Reaching a chosen heat capacity at 300 K in MgSiO3 (R-3) by adjusting pressure

The question here concerns MgSiO3 (R-3): what pressure brings its heat capacity at 300 K to 15.53 J/(K·mol of atoms), give or take 0.04 J/(K·mol of atoms)? Calculations with PBEsol, carried out in VASP, provide the answer. A run is possible at each of 0, 3, 6, 9 and 12 GPa, and these are the only settings we can use.

A first calculation at 0 GPa returns 16.10 J/(K·mol of atoms). With the first setting at the end of the range giving a value that is too high, there is only one direction left in which to look. The search therefore continues with 3 GPa, which yields 15.87 J/(K·mol of atoms). Moving further in the same direction, to 6 GPa, follows from the last step having come up short. The result there is 15.65 J/(K·mol of atoms). The linear estimate based on the two most recent runs is about 7.6 GPa. Since 9 GPa is the nearest setting available, we calculate there and find 15.45 J/(K·mol of atoms). Although the target of 15.53 J/(K·mol of atoms) lies between the results for 6 GPa and 9 GPa, which are neighbours among the available settings, neither result is within the tolerance, so no setting meets the requirement. The nearest is 9 GPa, giving 15.45 J/(K·mol of atoms). Interpolating linearly between the two suggests that the target would be reached at roughly 7.8 GPa.

For reference, every run discussed so far is collected in the following table, in the order in which it was carried out.

| pressure (GPa) | isobaric heat capacity at 300 K (J/(K·mol of atoms)) |
|---|---|
| 0 | 16.10 |
| 3 | 15.87 |
| 6 | 15.65 |
| 9 | 15.45 |